This example shows how to search for the biaxial strain in its plane that brings the minimum direct gap of WSeS (single layer) to 1.849 eV, within 0.030 eV. Each run is a PBEsol calculation in GPAW. We are limited to a fixed set of settings here, namely -1.5, 0, +1.5 and +3 %, so no other values can be chosen.

The first run, at +1.5 %, gives 1.634 eV.

Too low, then. One run alone does not show the direction, so we also run at 0 %, which gives 1.834 eV. This lies within the tolerance, so the search is finished after two runs.